The question here is which biaxial strain in the (001) plane gives ThLaW2B8 (Amm2) a volume per atom of 11.36 Å³, within 0.03 Å³. It is answered by a series of PBEsol calculations in the unnamed code. Calculations are available only at the settings -1.5, -0.75, 0, +0.75 and +1.5 %.

At 0 %, the first calculation yields 11.22 Å³.

The value so far is too low. Since stretching a crystal usually gives it more volume, the next run used +0.75 %, which gave 11.34 Å³. The target is met at +0.75 %, where the calculation gives 11.34 Å³. This took two runs.